## Search for the pressure that gives Ge7Pb (P3m1) a target mean nearest-neighbour distance

At which pressure does Ge7Pb (P3m1) have a mean nearest-neighbour distance of 2.4697 Å? A deviation of up to 0.0020 Å is accepted. The search uses PBEsol calculations run in the unnamed code. Runs are possible only at the following settings: 0, 1, 2, 3 and 4 GPa.

At 0 GPa, the first run gives 2.4945 Å. Status: the value is too high. Known relation: pressure usually brings the atoms closer together. Next setting: 1 GPa. Result: 2.4817 Å. Drawing a straight line through the last two runs puts the target at about 1.9 GPa. The run is made at 2 GPa, as close as possible. It gives 2.4693 Å. This value is within the tolerance around the target of 2.4697 Å. The search is complete after three runs.